Goal: a minimum direct gap of 5.179 eV for ScPO4 (I-4), within 0.020 eV, by choosing the biaxial strain in the (001) plane. Method: PBE, run in CP2K 2026.2. Only the settings 0, +0.8, +1.6 and +2.4 % are open to us.

The first run, at 0 %, gives 5.259 eV.

The search starts at the edge of the range of settings. That first value is already too high. So every remaining candidate lies on one side. Next comes +0.8 %. The result is 5.182 eV.

This meets the target within the tolerance. The search took two runs.